### Search among crystals of space group Cmm2 for a target minimum optical phonon frequency

This section looks for a minimum optical phonon frequency of 49.1 cm⁻¹ among 12 crystals of space group Cmm2, with a tolerance of 3.0 cm⁻¹. Calculations use PET-OMat-S in UPET and are done one by one.

Earlier calculations give the bulk modulus for each candidate. These values are listed below.

```
candidate     bulk modulus (GPa)
TaIr2RuO8                 243.37
W3Mo5                     264.25
Li3TaTe2Se2                 8.51
HfSiGe2O8                 216.26
Mg3Zn3Cd2Se8               48.46
Cu5Ir3                    197.91
Co7Ru                     154.97
Si5Sn2C                    81.14
Li3NbTe2S2                 23.13
TiIrRu2O8                 238.82
TaWMo2Si8                 198.73
Hf2TiNbO8                 208.90
```

For crystals of space group Cmm2, a higher bulk modulus mostly goes with a higher minimum optical phonon frequency. The choice of candidate follows this.

1. First candidate: TaWMo2Si8. Result: 117.0 cm⁻¹.
2. To bring the value down, a crystal with a lower bulk modulus is chosen. This is Li3TaTe2Se2 (8.51 GPa), which gives 37.5 cm⁻¹.
3. A linear estimate from the last two results gives a bulk modulus of about 36.27 GPa. The closest remaining candidate is Mg3Zn3Cd2Se8 (48.46 GPa), which gives 47.1 cm⁻¹.

This crystal matches the target. No further candidates are needed.